At which biaxial strain in the (0001) plane does the volume per atom of SiC (P6_3mc) reach 10.547 Å³, within 0.020 Å³? We answer this with PBE calculations in GPAW 26.7.0. The available settings are -2.4, -1.6, -0.8 and 0 %, and no others can be used for a run.

We start at -2.4 % and obtain 10.098 Å³. The current value is too low, and since stretching a crystal usually gives it more volume, we choose -1.6 % for the next run. It yields 10.246 Å³. Fitting a straight line through the last two results gives about +0.03 %. The next run is at 0 %, as close as we can get, and it gives 10.546 Å³. With this, we are within the tolerance of the target, and no further runs are needed.

The table below lists every run described above, in the order in which it was made.

```
strain (%),volume per atom (Å³)
-2.4,10.098
-1.6,10.246
0,10.546
```